We have 16 crystals of two elements and want the one with a maximum zone-centre phonon frequency without LO shift of 123.97 cm⁻¹, allowing 20.00 cm⁻¹. The maximum zone-centre phonon frequency without LO shift is calculated with PBE+D3(BJ) in VASP 6.6.1 for one candidate at a time. The following table gives the known mean atomic mass for each candidate.

```
candidate    structure  mean atomic mass (u)
SiS2             I-42d                    31
In2S3            P-3m1                    65
SrLi         CsCl type                    47
P2Se3             R-3m                    60
Sb2S3             R-3m                    68
NbO2              R-3m                    42
InAs         NiAs type                    95
MgF2         CdI2 type                    21
CaBr2        CdI2 type                    67
AgI             P4/nmm                   117
Cu2O             Pn-3m                    48
GeS2          P4_2/nmc                    46
GaN        zinc blende                    42
TaTe2             R-3m                   145
NbSe2         P6_3/mmc                    84
MoO3              Ama2                    36
```

Earlier results tell us something useful here: among crystals of two elements, the maximum zone-centre phonon frequency without LO shift is mostly lower when the mean atomic mass is higher. The choice of candidates follows this trend.

1. First we calculate NbSe2 and obtain 302.20 cm⁻¹.
2. Too high. Next is AgI, whose mean atomic mass is higher, at 117 u. Its result is 121.50 cm⁻¹.

That is close enough to the target of 123.97 cm⁻¹, so the search ends with this crystal after two runs.